### Tuning the uniaxial stress of Zn3Cd2Se2S3 (R3m) by changing the strain along [0001] under uniaxial stress

Here we want to know what strain along [0001] under uniaxial stress brings the uniaxial stress of Zn3Cd2Se2S3 (R3m) to -2.62 GPa, within a tolerance of 0.30 GPa. Each step is a calculation with r2SCAN using VASP 6.6.1. For this question, the allowed settings are -3, -1.5, +1.5 and +3 %. A run at any other setting is not possible.

To begin, a run at +1.5 % yields 1.46 GPa.

So far the value is too high. Since more stretching needs more tensile stress, the next setting should lie on the side this points to, so we try -1.5 %. It gives -1.38 GPa.

Using a straight line through the two latest results, the estimate is about -2.8 %. The closest setting we can use is -3 %, and it yields -2.75 GPa.

That is within the tolerance of the target, so the search is finished.